### Adjustment of biaxial strain in the (001) plane to obtain a prescribed in-plane stress for Zr2Br3Cl5 (P1)

The target is an in-plane stress of 0.25 GPa for Zr2Br3Cl5 (P1), with an accepted deviation of 0.06 GPa. The required biaxial strain in the (001) plane is found from a series of PET-MAD-S 1.6+D3(BJ) calculations in UPET. The available settings are limited to -2, -1, +1 and +2 %, and no runs are possible at other values.

The first run is made at -1 % and gives -0.32 GPa. So far the result is too low. It is known that more stretching needs more tensile stress. The search is therefore moved to +2 %, and 0.49 GPa is obtained. From a linear estimate based on the last two results, the target is expected near +1.1 %. The closest setting that can be used is +1 %, where 0.26 GPa is obtained. The target is thereby met within the tolerance, so no further runs are made.

The table below lists each run described above, in the order of execution.

```
strain (%)  in-plane stress (GPa)
-1                          -0.32
2                            0.49
1                            0.26
```